Search among crystals of space group R3m for a given isotopically pure lattice thermal conductivity at 300 K

Which of these 8 crystals of space group R3m reaches an isotopically pure lattice thermal conductivity at 300 K of 57.72 W/(m K) within 2.00 W/(m K)? Running them in turn with PET-MAD-S 1.6+D3(BJ) in UPET 0.3.1.

Transverse speed of sound of the candidates, from earlier calculations:

```
candidate,transverse speed of sound (km/s)
AlGa4N5,4.53
Cd4HgTe3Se2,1.46
Zn2CdHgSe4,1.78
ZnCd4Te3Se2,1.63
AlGa4As5,2.85
AlGa4Sb5,2.30
AlGa4P5,3.60
Zn2CdHgS4,1.93
```

Among crystals of space group R3m, earlier results link a higher transverse speed of sound to a higher isotopically pure lattice thermal conductivity at 300 K in most cases. The choice follows this.

First calculation, AlGa4As5: 32.30 W/(m K).

This is below the target, so a crystal with a higher transverse speed of sound is next: AlGa4P5, with 3.60 km/s. It gives 58.77 W/(m K).

So this crystal meets the target of 57.72 W/(m K). Search finished after two runs.